We have 10 crystals that contain nitrogen. We want one with a Debye temperature of 463.6 K, give or take 20.0 K. Each candidate is calculated separately with PBE in VASP 6.6.1. Each candidate has a known mean atomic mass. The following table lists them.

\begin{tabular}{lrr}
\hline
candidate & structure & mean atomic mass (u) \\
\hline
Sc2AlInN4 & P2/m & 36.0 \\
Ga2PN & Pmc2\_1 & 46.1 \\
Ta2NbN3 & P-62c & 82.8 \\
Al3InN4 & P-43m & 31.5 \\
Sc2AlGaN4 & P2/m & 30.3 \\
Sc3GaN4 & P4/mmm & 32.6 \\
HfSiN2O & P2\_1 & 50.1 \\
YAl3N4 & Cmmm & 28.2 \\
YAl4N5 & I4/m & 26.7 \\
B2AsN & P-4m2 & 27.6 \\
\hline
\end{tabular}

Earlier work on crystals that contain nitrogen gives us a hint. If the mean atomic mass is higher, the Debye temperature is mostly lower. We follow this hint when choosing.

The search starts at Sc2AlGaN4. There the Debye temperature is 752.4 K. The result is above what we want. We turn to HfSiN2O, which has a higher mean atomic mass of 50.1 u. Its calculation gives 378.0 K. A linear estimate from the last two results places the target near a mean atomic mass of 45.6 u. The closest remaining candidate is Ga2PN, at 46.1 u, giving 486.7 K. After three runs, the search has not found the crystal it was looking for. The search rule and the results so far both point to a mean atomic mass between 46.1 u and 50.1 u. We checked the remaining candidates against this range. None of them falls inside it. For comparison, the closest result was 486.7 K, for Ga2PN.